At what biaxial strain in the (100) plane does the density of Cs2Li2SiO4 (P-1) come to 4.36 g/cm³, within a tolerance of 0.01 g/cm³? This is settled by calculations at the PET-OMat-S+D3(BJ) level in UPET. Calculations are, however, available only at -3.6, -2.4, -1.2 and 0 %, so the answer must be drawn from these settings alone.

A first calculation at 0 % produces 4.30 g/cm³. It is known that stretching a crystal usually lowers its density. As the result obtained so far is too low, the search moves accordingly to -1.2 %, where the value is 4.36 g/cm³. With the target met to within the tolerance, nothing further is required.